The question addressed is which of 13 crystals of four elements has a Debye temperature of 728.34 K, within 20.00 K. The Debye temperature is calculated one candidate at a time with PBEsol in VASP. Below, the candidates are listed together with their mean nearest-neighbour distance, known from earlier calculations.

```
candidate   structure  mean nearest-neighbour distance (Å)
Sn3TeSeS         P3m1                                 2.96
Ba3SrBr2N2         Pm                                 2.85
Al4CSN2         I-42m                                 1.98
MnCoNiPd         Pmm2                                 2.46
K2PtIBr3         Amm2                                 2.72
Sc2GaInO6          R3                                 2.02
NbCu3SeS3         R3m                                 2.32
GaInAg2O4        P2/m                                 2.04
YAl2InN4         C2/m                                 2.12
SiGeSn2O8          Pm                                 1.90
K4Li4Se3S        I4mm                                 2.79
Rb2HgSnTe4      I-42m                                 3.02
HfSi2GeO8        Pmmm                                 1.84
```

For crystals of four elements, it is known from earlier results that a larger mean nearest-neighbour distance mostly goes with a lower Debye temperature. Candidates are chosen with this in mind.

A first calculation was made for Sc2GaInO6, giving 557.27 K. The value is too low. The search moves to a smaller mean nearest-neighbour distance. For HfSi2GeO8, with 1.84 Å, the result is 727.82 K. The result matches the target, 728.34 K, and this crystal is accepted. The search is completed after two runs.